Find, with PET-OMAD-S in UPET, the pressure that gives Ge2SnAs (Pmm2) a mean nearest-neighbour distance of 2.652 Å within 0.004 Å. Runs can be made at 0, 2, 4 and 8 GPa only.

At 0 GPa: 2.734 Å. The current value is too high. As pressure usually brings the atoms closer together, 4 GPa is the setting to try next. It gives 2.689 Å. The last two runs, joined by a straight line, point to about 7.3 GPa. At 8 GPa, the closest available, the result is 2.653 Å. The target of 2.652 Å is met within the tolerance, and the search stops here.